### Density of states near the Fermi level of ZrHfC2 (R-3m) as a function of share of C replaced by F

For ZrHfC2 (R-3m), the share of C replaced by F is sought that gives a density of states near the Fermi level of 0.164 states/eV per atom, with a tolerance of 0.010 states/eV per atom. All runs use PBE in VASP 6.6.1. No setting other than 0, 7.14, 12.5 and 25 % can be used in the runs.

At 25 % the first result is 0.384 states/eV per atom. The first run used an end setting of the range and its result was too high, so only settings on one side remain. The next is 7.14 %, which gives 0.196 states/eV per atom.

The step went in the right direction but not far enough, so the next run is at 0 %, further on. It gives 0.158 states/eV per atom. That lies within the tolerance, and no further runs are needed. Interpolated between neighbouring runs, exactly 0.164 states/eV per atom falls at about 1.13 %.